## Matching a required minimum direct gap within a set of crystals that contain germanium

The question considered is which of 13 crystals that contain germanium reaches a minimum direct gap of 2.21 eV, with a tolerance of 0.10 eV. The minimum direct gap is computed candidate by candidate, with HSE06@PBE in GPAW 26.7.0. Before the present calculations, each structure was relaxed with r2SCAN+D3(BJ). The mean atomic mass, known for all candidates, is given in the table below.

| candidate | mean atomic mass (u) |
|---|---|
| GeSnBi4Te8 (Cm) | 146 |
| MgGeO3 (Pnma) | 29 |
| GeAs (C2/m) | 74 |
| GeBr4 (P-43m) | 78 |
| Al2Ge4O11 (P-1) | 31 |
| GeSn2Se5S (Cm) | 82 |
| GeBr4 (P2_1/c) | 78 |
| GeSn2Se6 (P-31m) | 87 |
| GeSnSe3S (P3m1) | 77 |
| GeSnSe2S2 (C2/m) | 69 |
| MgGeO3 (P4mm) | 29 |
| GeAsSe (Pnna) | 76 |
| GeSe2 (Ibam) | 77 |

The choice of candidate is guided by earlier results for crystals that contain germanium: where the mean atomic mass is higher, the minimum direct gap is mostly smaller.

GeAs is taken first. Its minimum direct gap comes out as 0.75 eV. Too low, so the search moves to a lower mean atomic mass. Al2Ge4O11, with 31 u, gives 4.21 eV. A linear estimate from the last two results places the target near a mean atomic mass of 56 u. The closest remaining candidate is GeSnSe2S2, at 69 u, which yields 1.14 eV. After three runs, the search is complete and has not found the wanted crystal. The interval from 31 u to 69 u is where its mean atomic mass is expected to lie, judging by the results so far and the search rule, yet no remaining candidate falls inside it. The value closest to the aim of 2.21 eV was 1.14 eV, obtained for GeSnSe2S2.